### A step-by-step search among crystals that contain chromium for a target formation energy

Our task is to find a crystal. It should have a formation energy of −1.0770 eV/atom, within 0.0500 eV/atom. The candidates are 12 crystals that contain chromium, and we calculate them one by one with PBEsol in the unnamed code. The table below lists the mean atomic mass of every candidate. These values are already known.

```
candidate   structure  mean atomic mass (u)
Cr2Pd3Pt3        Fmmm                 126.1
CrMoTe2C2        P2/m                  71.2
Ti2Cr2MoN5        R3m                  36.6
ZrCr2N3        I4/mmm                  39.5
CrMo3N4         P-3m1                  49.5
Nb2CrMo3         R-3m                  87.6
TaCrC2           R-3m                  64.2
Cr5Ni4Pt       P4/mmm                  69.0
TiV2Cr2N5        C2/m                  32.4
Ba2CrNiO6      P4/mmm                  48.1
CrW3C2N2         Fmm2                  81.9
TaCrAlC        P6_3mc                  68.0
```

Here is a useful pattern from earlier results. Among crystals that contain chromium, the formation energy is mostly higher when the mean atomic mass is higher. This guides the search.

The search starts at TaCrAlC. There the formation energy is −0.3529 eV/atom. The result is above what we want. We turn to ZrCr2N3, which has a lower mean atomic mass of 39.5 u. Its calculation gives −0.9001 eV/atom. This result is too high. So we pick a crystal with a lower mean atomic mass. We choose TiV2Cr2N5, whose mean atomic mass is 32.4 u. It gives −1.0643 eV/atom. Here we have found the crystal we were looking for. No more candidates need checking.